# Selecting one of the crystals that contain silicon by its density

Among 11 crystals that contain silicon, one is sought whose density lies within 0.10 g/cm³ of 8.77 g/cm³. Each candidate is calculated in turn with PBE in VASP 6.6.1. The candidates with their known mean atomic mass are as follows.

```
candidate	structure	mean atomic mass (u)
SiGe2	Pn-3m	57.78
Si2As3	P-3m1	56.19
Si3As	P4/mmm	39.79
Si5Br2	P4/mmm	42.89
Ga2Si	Pn-3m	55.84
Ca3Si2	R-3c	35.28
Ni16Si16H	P1	42.10
Si3Ge	I-42d	39.22
Ti3Si2	P6_3/m	39.95
Pd3PtSi	P6/mmm	108.48
WSi4	I4_1/amd	59.24
```

Earlier work on crystals that contain silicon shows that a higher mean atomic mass is mostly found together with a higher density, and this is used to direct the search.

1. The first candidate is Si2As3, and its density comes out at 3.74 g/cm³.
2. Below target. Next: Pd3PtSi, higher mean atomic mass (108.48 u). Result: 8.72 g/cm³.

This crystal is therefore the one sought, and no further candidates are examined.